### Searching point defects in crystals that contain cadmium for a target change in volume per atom

Among 14 point defects in crystals that contain cadmium, we want one whose change in volume per atom comes to -2.9 %, within 0.4 %. Calculations run one candidate at a time with PET-MAD-S 1.6 in UPET 0.3.1.

Below is the distance to the site's neighbours of each candidate, as found in earlier calculations.

\begin{tabular}{lrrr}
\hline
candidate & crystal structure & defect & mean distance to neighbours (Å) \\
\hline
MgCdSi2As4 & I-4 & Te-doped, cell of 40 atoms & 2.74 \\
ZnCd2Te3 & Imm2 & 16.7\% As & 2.51 \\
Na5Cd2As3 & I4/mmm & 20\% Ba & 3.40 \\
Mg2CdAsP & P3m1 & Al-doped, cell of 30 atoms & 2.47 \\
Mg2ZnCdTe4 & P1 & Al-doped, cell of 32 atoms & 2.67 \\
CdAs2 & I4\_122 & 25\% Bi & 2.88 \\
CdPbF4 & R-3m & 25\% Ga & 2.28 \\
Zn5Cd5Te8S2 & Cm & Mg-doped, cell of 40 atoms & 2.77 \\
ZnCdSeS & P3m1 & Te-doped, cell of 36 atoms & 2.68 \\
GaCd2AgTe4 & I-42m & Zn-doped, cell of 32 atoms & 2.63 \\
ZnCdSe2 & P3m1 & 25\% As & 2.48 \\
ZnCd3SeS3 & Pmm2 & N-doped, cell of 32 atoms & 2.11 \\
CdAgSb & half-Heusler & Si-doped, cell of 24 atoms & 2.68 \\
Cd3SeS2 & P3m1 & Br-doped, cell of 36 atoms & 2.90 \\
\hline
\end{tabular}

Past results for point defects in crystals that contain cadmium point the way: a larger distance to the site's neighbours has mostly come with a larger change in volume per atom, and the choice follows from that.

To start, we calculate Si-doped CdAgSb and get -2.0 %.

Being too high, this points towards a smaller distance to the site's neighbours. The candidate Zn-doped GaCd2AgTe4, with a distance to the site's neighbours of 2.63 Å, gives -0.4 %.

This time the rule of thumb did not hold: Zn-doped GaCd2AgTe4 took us further from the target. So the distance to the site's neighbours is not all that matters here. The search goes on. Being too high, this points towards a smaller distance to the site's neighbours. The candidate Al-doped Mg2CdAsP, with a distance to the site's neighbours of 2.47 Å, gives -0.8 %.

The value lies above the target, and CdPbF4 with 25% Ga, whose distance to the site's neighbours of 2.28 Å is smaller, is tried next. The result is -3.2 %.

This crystal meets the requirement, which finishes the search after four runs.